CaSi2 (R-3m): adjusting share of Si replaced by Ge to reach a required density

The task is to find the share of Si replaced by Ge at which CaSi2 (R-3m) has a density of 4.3 g/cm³, to within 0.1 g/cm³. Calculations with r2SCAN, run in VASP, are used for this. The admissible settings are 0, 37.5, 50, 87.5 and 100 %, and no values between them are computed.

A first calculation at 0 % gives 2.4 g/cm³. An extreme setting was used first, and the value it produced is below the target. Because no setting lies further out, the search proceeds inward to 37.5 %, which gives 3.1 g/cm³. The last step went in the right direction but not far enough. The next run is at 50 %, further on, and gives 3.4 g/cm³. A straight line through the last two runs reaches the target at about 88 %. The nearest available setting is 87.5 %, which gives 4.1 g/cm³. From a linear estimate based on the last two runs, the target should be reached at roughly 98 %. The nearest available setting is 100 %, so the next run is made there. It gives 4.3 g/cm³. Since this value is within the tolerance, no further run is needed. In total, the search took five runs.

All runs described above are collected in the following table in the order of execution.

\begin{tabular}{lr}
\hline
share replaced (\%) & density (g/cm³) \\
\hline
0 & 2.4 \\
37.5 & 3.1 \\
50 & 3.4 \\
87.5 & 4.1 \\
100 & 4.3 \\
\hline
\end{tabular}